Among 15 crystals of four elements, one was sought whose shear modulus came to 78.5 GPa, to within 6.0 GPa. The candidates were calculated one by one with PET-OMat-S, using UPET. Values of the mean nearest-neighbour distance, known for each candidate from earlier work, are given in the table below.

| candidate | structure | mean nearest-neighbour distance (Å) |
|---|---|---|
| MnFeAgO4 | Imma | 2.02 |
| Mg2CdCoO4 | Pm | 2.01 |
| HfTiNb2O8 | Pmmm | 2.04 |
| YZrHfTi | Cm | 3.03 |
| CoNi3Pt4Si8 | Pm | 2.34 |
| Al2B2P3N | P3m1 | 1.93 |
| MnAlNiPd | P4mm | 2.54 |
| Ba2CuMoSe6 | I4/m | 2.68 |
| HfNb2CrC4 | R3m | 2.20 |
| Hf2Ti2CN3 | R3m | 2.20 |
| In8SbAs2P5 | R3m | 2.61 |
| TiCrSiC3 | P3m1 | 1.93 |
| PdSnTe2S2 | P2/m | 2.61 |
| Al3BAsP3 | Pmm2 | 2.28 |
| Hf2Ti3W3Si8 | Pmm2 | 2.60 |

Among crystals of four elements, a larger mean nearest-neighbour distance had mostly gone with a lower shear modulus in earlier results. The choice of candidates followed this trend.

The first candidate was Al3BAsP3, whose shear modulus came out at 50.9 GPa. The result fell short of the target, and a candidate with a smaller mean nearest-neighbour distance was chosen, HfTiNb2O8 at 2.04 Å. This gave 79.9 GPa. This crystal was therefore the one sought, and the search ended after two runs.